### On the choice of pressure for a specified volume per atom in TiMo (Cmmm)

The question is at which pressure the volume per atom of TiMo (Cmmm) reaches 15.0 Å³, within 0.1 Å³. It is answered by calculations with PET-OMat-S in UPET 0.3.1. At settings other than 0, 4, 8, 12 and 16 GPa, no runs could be done.

The first run, at 0 GPa, gives 15.9 Å³.

It is known that pressure lowers the volume per atom. With the current value too high, the search therefore moves to 8 GPa, where the result is 15.3 Å³.

A straight line fitted through the two latest points meets the target near 12.0 GPa. The closest setting available, 12 GPa, yields 15.0 Å³.

This result is close enough to the target of 15.0 Å³, so the search stops here, after three runs in total.